# Screening films with (001) faces by electron affinity

Which of 9 films with (001) faces has an electron affinity of 2.6 eV, within 0.1 eV? The electron affinity is calculated for one candidate at a time with RPBE in VASP 6.6.1. All structures had first been relaxed with PBE. The properties were then calculated with another method.

The table below lists the band gap for each candidate. These values come from earlier calculations.

| candidate | crystal structure | film | band gap (eV) |
|---|---|---|---|
| SiGeO4(001) | P2/c | 7.0 Å | 2.76 |
| KSClO3(001) | – | 7 Å, S at the surface | 2.19 |
| SrMoO4(001) | I4_1/a | 12.2 Å | 3.65 |
| AgCl(001) | rock salt | 11.2 Å | 1.28 |
| Ge(001) | diamond | 4.3 Å, H-capped | 2.11 |
| BiAsO4(001) | I4_1/a | 8.9 Å | 2.56 |
| PbTe(001) | rock salt | 13.1 Å | 1.20 |
| KClO4(001) | – | 7 Å, O at the surface | 5.48 |
| KSeClO3(001) | – | 7 Å, Se at the surface | 1.13 |

For films with (001) faces, earlier results give a useful rule: when the band gap is larger, the electron affinity is mostly smaller. The choice below follows this rule. The first candidate is KSClO3(001). Its electron affinity comes out as 3.8 eV. This is too high, so the next candidate should have a larger band gap. We take SrMoO4(001), whose band gap is 3.65 eV. It gives 3.4 eV. The value exceeds the target, so a crystal with a larger band gap comes next. For KClO4(001), with 5.48 eV, the result is 1.9 eV. The search stops after three runs without a result. According to the results so far and the guiding rule, the band gap of the wanted crystal should lie between 3.65 eV and 5.48 eV. No candidate left untried lies within this interval. The closest value came from KClO4(001): 1.9 eV.